### ZrB2 (P6/mmm): setting the minimum optical phonon frequency through the choice of biaxial strain in the (0001) plane

The question is at which biaxial strain in the (0001) plane the minimum optical phonon frequency of ZrB2 (P6/mmm) reaches 458.23 cm⁻¹, within 0.60 cm⁻¹. I approached it with PBE calculations in VASP. No settings other than -3.6, -2.4, -1.2 and 0 % can be used for the runs.

At 0 %, the calculation gives 448.94 cm⁻¹. Since the starting point was an extreme setting and the result was too low, the search can only move in one direction. The next candidate is -1.2 %, and it yields 453.79 cm⁻¹. Drawing a straight line through the two most recent points puts the target near -2.3 %, so the next run is at -2.4 %, the closest setting available, and it yields 457.84 cm⁻¹. This agrees with 458.23 cm⁻¹ within the tolerance, so no further runs are needed.